The question is simple: for which biaxial strain in the (010) plane does the density of NiPdPt2Si4 (Pm) come to 9.57 g/cm³, within a margin of 0.01 g/cm³? Calculations with PET-OMat-S in UPET 0.3.1 supply the answer. Any answer has to come from a short list, since runs are available at -1.5, -1, -0.5 and 0 % and nowhere in between.

Starting at -0.5 %, we obtain 9.60 g/cm³. Because stretching a crystal usually lowers its density, a value that is too high points towards 0 %. Running that setting yields 9.57 g/cm³. This falls within the tolerance of the target, and the search ends after two runs.